For GaIn3N4 (Pm), where does the density hit 6.75 g/cm³, to within 0.01 g/cm³, as we vary the biaxial strain in the (010) plane? We find out with PET-MAD-S 1.6+D3(BJ) in UPET. Now, runs can be done at -1, 0, +1 and +2 %, but not at any other setting.

First we try 0 %. That gives 6.83 g/cm³.

The value so far is too high, and since stretching a crystal usually lowers its density, the next setting to try is +2 %, which gives 6.67 g/cm³.

Following a straight line through the last two results lands us near +1.0 %. Running at the closest setting, +1 %, we get 6.75 g/cm³.

At +1 % the result is 6.75 g/cm³, close enough to 6.75 g/cm³, and the search ends after three runs.

To keep track of everything, the table below collects every run described above, in the order it was made.

```
strain (%)	density (g/cm³)
0	6.83
2	6.67
1	6.75
```